At what biaxial strain in the (001) plane does Ge4TeSeS2 (Pm) reach a minimum direct gap of 0.708 eV, to within 0.004 eV? I run LDA calculations in SIESTA to answer that. The structures come from an earlier relaxation with rev-vdW-DF2, not with the method used here. The available runs cover -1, 0, +1 and +2 %, with nothing in between.

The first result, at -1 %, is 0.670 eV.

A value below the target came from the very first run, which used an extreme setting. Only the settings on the opposite side are left, and +1 % is tried next, giving 0.726 eV.

The linear estimate from the last two runs puts the target at about +0.4 %. At 0 %, the closest setting I can use, the value is 0.708 eV.

That is within the tolerance, and the search stops here.